This entry searches 14 crystals that contain oxygen for one with an elastic constant C44 of 83.0 GPa, within 4.0 GPa. Each candidate is calculated in turn with PBEsol in SIESTA 5.4.2.

The table below lists the formation energy of each candidate, taken from earlier calculations.

| candidate | formation energy (eV/atom) |
|---|---|
| LuAuO2 (P6_3/mmc) | −2.26 |
| Na6Se2ClO8F (Fm-3m) | −1.48 |
| Ca2TaAlO6 (Fm-3m) | −3.25 |
| AgAuO (P4/mmm) | 0.18 |
| HfO2 (I4_1/amd) | −3.66 |
| SrWO3 (cubic perovskite) | −2.57 |
| MgO (rock salt) | −2.85 |
| AgMoO3 (cubic perovskite) | −1.55 |
| SrHf2PbO6 (Fm-3m) | −3.14 |
| Ba3ZrHf2O9 (P4/mmm) | −3.66 |
| SrTiO3 (P4/mbm) | −3.43 |
| LiAlO2 (R-3m) | −2.86 |
| BaSrZr2O6 (Fm-3m) | −3.51 |
| CdCoO2 (P4/mmm) | −0.80 |

As a guide, earlier results show that crystals that contain oxygen with a higher formation energy mostly have a lower elastic constant C44.

A first calculation for Na6Se2ClO8F yields an elastic constant C44 of 25.7 GPa.

Since the result is below the target, a crystal with a lower formation energy comes next. SrHf2PbO6, at −3.14 eV/atom, gives 82.5 GPa.

So this is the crystal in question, and the search stops after two runs.